Looking through point defects in crystals that contain zinc for the target defect formation energy

Task: among 12 point defects in crystals that contain zinc, locate one whose defect formation energy lies within 0.20 eV of 4.93 eV. Each candidate gets its own r2SCAN+D3(BJ)-ATM calculation in the unnamed plane-wave code. Below, the table gives each candidate with its outward shift of the neighbours from earlier calculations.

```
candidate    crystal structure                                                                                       defect  mean outward shift of neighbours (Å)
ScZnAlO4                   R3m  O vacancy (next to 1 Al and 3 Sc), −3% biaxial strain in the (0001) plane, cell of 27 atoms                                -0.012
Mg2Zn4Te5Se               P3m1                                                   Te vacancy (site 4 of 5), cell of 35 atoms                                -0.127
MgZnSi2N4                   Pc                                                   Si vacancy (site 1 of 2), cell of 31 atoms                                 0.264
Zn2CdO3                 P6_3mc                                          O vacancy (next to 3 Cd and 1 Zn), cell of 47 atoms                                -0.205
Zn3TeO6                     R3                                                   Zn vacancy (site 3 of 3), cell of 39 atoms                                 0.139
Zn2Cd3Te3S2                R3m                                          S vacancy (next to 3 Cd and 1 Zn), cell of 29 atoms                                -0.239
ZnSn3O4                    P-1                                                   Sn vacancy (site 2 of 3), cell of 31 atoms                                 0.158
Zn5Cd2Se2S5                R3m                                                   Zn vacancy (site 1 of 5), cell of 41 atoms                                -0.012
Mg2ZnCdO4                 Pmm2                                                    O vacancy (site 1 of 4), cell of 31 atoms                                -0.019
ZnS                     P6_3mc                                                    S vacancy (site 1 of 2), cell of 31 atoms                                -0.218
SrZnSbF                 P4/nmm                                                                  F vacancy, cell of 31 atoms                                 0.082
Mg2ZnO3                  P-3m1                                                   O vacancy (next to 6 Mg), cell of 23 atoms                                 0.012
```

For point defects in crystals that contain zinc, earlier results link a larger outward shift of the neighbours to a higher defect formation energy in most cases. That guides which candidate comes next.

We begin the search at the S vacancy in ZnS, which yields 2.20 eV. We need a higher value and turn to the O vacancy in Mg2ZnCdO4, with a larger outward shift of the neighbours of -0.019 Å. It returns 5.17 eV. The result lies above the target. Next is the Te vacancy in Mg2Zn4Te5Se, whose outward shift of the neighbours is smaller (-0.127 Å), and it yields 3.59 eV. The search stops here after three runs. The results so far and the search rule put the wanted outward shift of the neighbours between -0.127 Å and -0.019 Å, but none of the untried candidates falls in that range. The closest result is 5.17 eV for the O vacancy in Mg2ZnCdO4.